To find a maximum zone-centre phonon frequency without LO shift of 186 cm⁻¹ within 20 cm⁻¹ among 12 crystals of space group P4/mmm, we calculated the candidates one at a time with MACE-MPA-0 in MACE. Here is the mean atomic mass of every candidate, known beforehand:

```
candidate,mean atomic mass (u)
SrSc2TiO6,32
ScNbPb2O6,65
BaCaO2,52
ZnPt,130
Fe3Ni4Pt,75
Ba2ScBiO6,62
AlPb2SbO6,66
Mn3Zn2Al,54
Cs2NaLaCl6,64
FeSn2,98
K3Ta2NbO9,48
SrMgNb2O6,39
```

For crystals of space group P4/mmm, earlier results point to a rule: a higher mean atomic mass usually means a lower maximum zone-centre phonon frequency without LO shift. That guides the choice of candidates.

We start with K3Ta2NbO9, which gives 793 cm⁻¹. That is too high, so next comes a crystal with a higher mean atomic mass: FeSn2, at 98 u. It gives 175 cm⁻¹. That fits, so the search stops with this crystal.